## Nb4Zn3Al6Si3 (Pmm2): dependence of the lattice parameter c on share of Zn replaced by Ag

Calculations with PET-OMat-S in UPET were used to find the share of Zn replaced by Ag that brings the lattice parameter c of Nb4Zn3Al6Si3 (Pmm2) to 8.782 Å within 0.010 Å. The computed settings are restricted to 0, 33.3, 66.7 and 100 %.

The first run, at 0 %, gives 8.739 Å. An end setting was used first and its value is too low. Only one side is left to search, and 66.7 % comes next, with 9.027 Å.

The target lies between the results at 0 % and 66.7 %, so the next run was made at 33.3 %, which gives 8.775 Å. With this result inside the tolerance, the search is complete. It required three runs. An interpolation between the runs gives about 34.2 % as the setting for exactly 8.782 Å.

Table of all runs, in order of execution:

```
share replaced (%)  c (Å)
0                   8.739
66.7                9.027
33.3                8.775
```